We sought the strain along [100] under uniaxial stress at which the density of SiGeO4 (Cmmm) reaches 5.263 g/cm³ within 0.006 g/cm³, using PBEsol calculations in SIESTA. Calculations are available only at the following settings: -1.5, -0.75, 0, +0.75 and +1.5 %.

The first setting, +1.5 %, gives a value of 5.147 g/cm³. It is known that stretching a crystal usually lowers its density. As the value so far was too low, the search moved to +0.75 %, where the result was 5.176 g/cm³. The straight line through the last two points meets the target at roughly -1.50 %. We therefore ran -1.5 %, the nearest available setting, and obtained 5.263 g/cm³. This agrees with the target of 5.263 g/cm³ within the tolerance, and the search ends after three runs.